**Searching crystals of four elements for a crystal with a chosen minimum direct gap**

Which of 12 crystals of four elements has a minimum direct gap of 1.72 eV, within 0.06 eV? To find out, the minimum direct gap is calculated with PBE+D3(BJ) in VASP, one candidate at a time.

Earlier calculations already provide the formation energy of each candidate, listed in the table below.

```
candidate    structure  formation energy (eV/atom)
InAs3Se3S3         R3m                     −0.2326
Mo4TeSe6S           Pm                     −0.6581
AgAsH4O4          P2/m                     −0.7199
Li3AgAuBr5        Imm2                     −1.1028
InAgP2O6            C2                     −1.5343
LiAuIBr           P3m1                     −0.7638
ZrHf2SeS5           Cm                     −1.6258
WMoTe2S2          P3m1                     −0.5252
Cd3HgBr3Cl5         Cm                     −1.0083
Bi5SbTe5Se4         Cm                     −0.2744
Mo2TeSe2S        P-3m1                     −0.6225
MgZn2CdTe4       P-4m2                     −0.4628
```

Among crystals of four elements, the formation energy and the minimum direct gap tend to move in opposite directions in earlier results, so a higher formation energy points to a smaller minimum direct gap. This helps decide where to look. To start with, MgZn2CdTe4 is calculated and gives 1.25 eV. Since the value is below the target, the search moves to a crystal with a lower formation energy, namely AgAsH4O4 (−0.7199 eV/atom), which gives 1.37 eV. Joining the last two results with a straight line points to a formation energy of about −1.4698 eV/atom. Among those still untried, InAgP2O6 (−1.5343 eV/atom) is nearest, and its result is 1.74 eV. With that, the target of 1.72 eV is met within the tolerance, and the search has found its crystal after three runs.